Our goal is a band gap of 1.071 eV, within 0.040 eV, among 9 crystals that contain silicon. We run PBE in PySCF on one candidate at a time. We did not relax the structures with the same method. They had already been relaxed with PBEsol. The table below lists the mean atomic mass of each candidate, which is already known.

| candidate | structure | mean atomic mass (u) |
|---|---|---|
| Si7Sn | P-4m2 | 39 |
| NbWSi4 | P2_1/m | 65 |
| SiO2 | rutile | 20 |
| HfSiC2 | P6_3mc | 58 |
| WMoSi4 | P2 | 65 |
| Ru2SiGe | P2_1 | 76 |
| NiPtSi | half-Heusler | 94 |
| TiPtSi | half-Heusler | 90 |
| Ta2Pt6Si | P-6 | 173 |

We can use a trend from earlier results here. For crystals that contain silicon, those with a higher mean atomic mass mostly have a smaller band gap. We start with TiPtSi, which gives 0.937 eV. To bring the result up, we choose NbWSi4, whose mean atomic mass of 65 u is lower. Its result is 0.000 eV. The result for NbWSi4 breaks the rule of thumb, a reminder that the mean atomic mass is not the only factor. The search continues. To bring the result up, we choose SiO2, whose mean atomic mass of 20 u is lower. Its result is 5.280 eV. A straight line through the last two results puts the target at a mean atomic mass of about 56 u. Among the remaining candidates, HfSiC2 comes nearest (58 u), and it gives 1.044 eV. This crystal meets the target of 1.071 eV within the tolerance, so we stop after four runs.